Using SevenNet-l3i5 in SevenNet, we work through 10 crystals of space group R3 that contain oxygen, one at a time, in search of a density of 6.581 g/cm³ within 0.100 g/cm³. For all candidates, the mean atomic mass is known in advance, as the following table shows.

| candidate | mean atomic mass (u) |
|---|---|
| Sc3GaO6 | 30 |
| LuScAlBiO6 | 55 |
| Sc3AlO6 | 26 |
| LiBiO3 | 53 |
| Sc3InO6 | 35 |
| ScIn3O6 | 49 |
| TiAl3O6 | 22 |
| LuGaO3 | 59 |
| Co3NiO6 | 33 |
| LiAlSn2O6 | 37 |

The choice follows a trend from earlier results for crystals of space group R3 that contain oxygen: where the mean atomic mass is higher, the density is mostly higher as well.

1. For the first candidate, Sc3GaO6, the calculation yields 4.352 g/cm³.
2. The result is too low. A higher mean atomic mass points to ScIn3O6, with 49 u, and the calculation gives 6.231 g/cm³.
3. Drawing a straight line through the two latest results, we expect the target at a mean atomic mass of about 53 u. We take LiBiO3, at 53 u the closest left, and obtain 6.634 g/cm³.

With this value within the tolerance, the search has found its crystal after three runs.